The biaxial strain in the (100) plane at which AlGaCo2 (P4/mmm) reaches a chosen mean nearest-neighbour distance

For AlGaCo2 (P4/mmm), the mean nearest-neighbour distance is to be brought to 2.444 Å, within 0.001 Å, by choosing the biaxial strain in the (100) plane. Calculations with PET-MAD-S 1.6 in UPET 0.3.1 at different settings settle the question. Calculations are available only at -0.8, 0, +0.8 and +1.6 %, so the answer has to be chosen from among these settings.

The first run, at +1.6 %, gives 2.469 Å. We know that stretching a crystal usually moves its atoms apart. With the value so far too high, this tells us to continue with 0 %, and that run yields 2.452 Å.

A linear estimate based on the last two runs gives about −0.75 %. The nearest possible setting, −0.8 %, yields 2.444 Å. Since this lies within the tolerance of the target value, we stop here, having made three runs in total.